### Finding a crystal with a given substitution energy among arsenic-doped crystals

The question was which of 16 arsenic-doped crystals had a substitution energy of 2.09 eV, within 0.10 eV. We calculated the substitution energy one candidate at a time, with r2SCAN+D3(BJ) in the unnamed plane-wave code. Earlier calculations had already given us the change in volume per atom of all the candidates. They are listed here.

| candidate | crystal structure | defect | change in volume (%) |
|---|---|---|---|
| Mg2InSbN4 | Pmn2_1 | As-doped, cell of 32 atoms | -2.084 |
| KNaSe | half-Heusler | As-doped, cell of 24 atoms | 1.099 |
| BiSbTeSe2 | R3m | As-doped, cell of 35 atoms | -1.601 |
| CdHgTeS | P-4m2 | As-doped, cell of 32 atoms | 0.217 |
| ZnHg3Se2S2 | Pmm2 | As-doped, cell of 32 atoms | -0.403 |
| W3MoTe4S4 | Pm | As-doped, cell of 24 atoms | -0.535 |
| W2Mo2TeS7 | P3m1 | As-doped, cell of 36 atoms | 0.122 |
| Bi3SbTe5Se | R3m | As-doped, cell of 40 atoms | -1.392 |
| TiTaMo2S8 | Pmm2 | As-doped, cell of 48 atoms | 0.237 |
| TiMo3Te2Se6 | Imm2 | As-doped, cell of 24 atoms | -0.406 |
| HfSeS | P-3m1 | As-doped, cell of 48 atoms | -0.355 |
| W2Mo2Te5Se3 | Pm | As-doped, cell of 24 atoms | -2.320 |
| YN | rock salt | As-doped, cell of 54 atoms | 2.382 |
| BiSb3Te6 | P1 | As-doped, cell of 30 atoms | -2.288 |
| Bi2S2O | Cmme | As-doped, cell of 30 atoms | 0.512 |
| Bi2Sb4Te9 | Cm | As-doped, cell of 30 atoms | -2.108 |

The choice was guided by earlier results for arsenic-doped crystals, where those with a larger change in volume per atom mostly also had a higher substitution energy. First up was As-doped Mg2InSbN4. Its substitution energy was -0.53 eV. It was too low, so we went for a crystal with a larger change in volume per atom. That was As-doped KNaSe, at 1.099 %, and it came out at 3.23 eV. A straight line through the last two results put the target at a change in volume per atom of about 0.134 %. Of the crystals left, As-doped W2Mo2TeS7 came nearest, with 0.122 %, and it gave 2.11 eV. So this crystal was the one, and the search ended.